Crystals of the CsCl type: looking for a chosen elastic constant C44

Among 8 crystals of the CsCl type I want to find one with an elastic constant C44 of 108.83 GPa, within 3.00 GPa. The elastic constant C44 is computed with vdW-DF-cx in SIESTA for one candidate after another. Earlier calculations give me the volume per atom for each candidate, as follows.

```
candidate	volume per atom (Å³)
LuMg	25.01
VMn	11.51
MnCo	11.23
FeRh	13.22
LuAu	21.05
AlCo	11.48
VRu	13.28
VFe	11.54
```

I rely on a pattern seen earlier for crystals of the CsCl type: those with a larger volume per atom mostly show a lower elastic constant C44. I start with LuMg, whose elastic constant C44 comes out at 51.39 GPa. The result is too low. The next candidate should have a smaller volume per atom, so I take VRu, with 13.28 Å³, and obtain 107.02 GPa. This is close enough to the target of 108.83 GPa, so I stop here with this crystal after two runs.